Target: an in-plane stress of 1.524 GPa ± 0.200 GPa for MgCd2S3 (P6_3mc). Setting varied: biaxial strain in the (10-10) plane. Method: r2SCAN, run in VASP. Only the settings -2, -1, +1 and +2 % are available for runs.

The search starts at -1 %, which gives -0.807 GPa.

The result so far is too low. As more stretching needs more tensile stress, the search moves to +2 %, which yields 1.642 GPa.

The result is close enough to 1.524 GPa, and the search is complete after two runs.